## Locating the wanted maximum gap near the Fermi level among silicon-doped crystals

Among 12 silicon-doped crystals, the workflow seeks one with a maximum gap near the Fermi level within 0.080 eV of 3.320 eV, calculating the maximum gap near the Fermi level with PBE in VASP for one candidate at a time. The distance to the site's neighbours of every candidate is known from earlier calculations and is listed below.

```
candidate  crystal structure                                                               defect  mean distance to neighbours (Å)
Al2Ga3N5               I-4m2                                           Si-doped, cell of 50 atoms                           1.7893
HgSb2O6                P-31m                                           Si-doped, cell of 27 atoms                           1.8199
AlGa3P4                P-4m2                                           Si-doped, cell of 32 atoms                           2.4143
LuBO3                   R-3c                                           Si-doped, cell of 30 atoms                           1.6483
BaHgGeSe4               Ama2                                           Si-doped, cell of 28 atoms                           2.3100
AlGa2N3                 P3m1                                           Si-doped, cell of 24 atoms                           1.7967
AlIn3O6                   R3                                           Si-doped, cell of 40 atoms                           1.8582
ZrHf2TiO8                I-4                                           Si-doped, cell of 48 atoms                           1.6892
AlGa2InO6                 R3                                           Si-doped, cell of 40 atoms                           1.8417
GaAlN2                 I-42d                                           Si-doped, cell of 32 atoms                           1.7926
ZnIn2Te4                 I-4  Si-doped, −1.6% biaxial strain in the (001) plane, cell of 35 atoms                           2.6034
Cu3AsS4               Pmn2_1                                           Si-doped, cell of 32 atoms                           2.1688
```

In earlier results on silicon-doped crystals, distances to the site's neighbours and maximum gaps near the Fermi level mostly move in opposite directions, a larger distance to the site's neighbours going with a smaller maximum gap near the Fermi level. The search relies on this.

1. First, Si-doped HgSb2O6 is calculated. Its maximum gap near the Fermi level is 0.676 eV.
2. Since the value is too low, the next candidate is Si-doped ZrHf2TiO8, whose distance to the site's neighbours is smaller (1.6892 Å). Result: 3.341 eV.

This crystal is the match, found after two runs.